We want to find the biaxial strain in the (0001) plane at which the band gap of YHSe (P-6m2) comes to 2.167 eV, to within 0.010 eV, using G0W0@LDA calculations in ABINIT. Before these calculations, the structures had already been relaxed with PBE. We can run the calculation at 0, +0.5, +1 and +1.5 %, but not at settings between these values.

At 0 %, the starting point, the result is 2.301 eV. The first run already used the setting at the end of the range, and its value came out too high. Only settings on one side remain, so the next run used +1 %, which gave 2.165 eV. That meets the target of 2.167 eV within the tolerance, which ends the search after two runs.